## Mg5TeSe4 (I4/m): setting the longitudinal speed of sound by changing the share of Se replaced by S

For Mg5TeSe4 (I4/m), the share of Se replaced by S is changed until the longitudinal speed of sound is 5.704 km/s, within 0.050 km/s. All runs are done with PET-OMAD-S in UPET. Only the values 25, 50, 75 and 100 % can be sampled in the calculations.

The starting point is 75 %. It gives 5.813 km/s. This is too high. One run does not show which way to go, so a second run is made at 25 %. It gives 5.233 km/s.

The results at 25 % and 75 % bracket the target. A run at 50 %, between them, gives 5.542 km/s. No setting meets the target. The settings 50 % and 75 % are neighbours, and the target of 5.704 km/s lies between their results. Neither result is within the tolerance. The closest is 75 %, with 5.813 km/s. A straight line between the two results reaches the target at about 65 %.

Below is the full list of runs, in the order in which they were made.

| share replaced (%) | longitudinal speed of sound (km/s) |
|---|---|
| 75 | 5.813 |
| 25 | 5.233 |
| 50 | 5.542 |